The task is to find a crystal with a formation energy of -0.5979 eV/atom, within 0.0700 eV/atom, among 13 crystals that contain zinc. Calculations run one by one with SevenNet-0 in SevenNet. Candidates and their known mean atomic mass:

| candidate | mean atomic mass (u) |
|---|---|
| Zn2Ga2CdGeO8 (Cm) | 41.7 |
| MgZnGeSnO6 (R3) | 37.7 |
| ZnGeN2 (R3m) | 41.5 |
| ZnSiBi2 (I-42d) | 127.9 |
| TiZnO3 (R-3) | 32.2 |
| Ba2Ca2Li3MgZn4 (Pm) | 55.1 |
| ZnCd3TeSe3 (R3m) | 95.9 |
| ZnHgS2 (P3m1) | 82.5 |
| Zn4TeSe3 (P3m1) | 78.3 |
| MgZnNF (P-6m2) | 30.7 |
| MgZn2O3 (C222_1) | 33.8 |
| CaZn2CdO4 (Pm) | 43.4 |
| ZnBeS2 (P3m1) | 34.6 |

Guide for this search: among crystals that contain zinc, those with a higher mean atomic mass mostly have a higher formation energy. This comes from earlier results.

The search starts with ZnSiBi2, which gives 0.3109 eV/atom. The result is above the target. ZnCd3TeSe3 has a lower mean atomic mass (95.9 u) and is tried next. It gives -0.5979 eV/atom. The target was -0.5979 eV/atom. This crystal meets it. No further candidates are needed.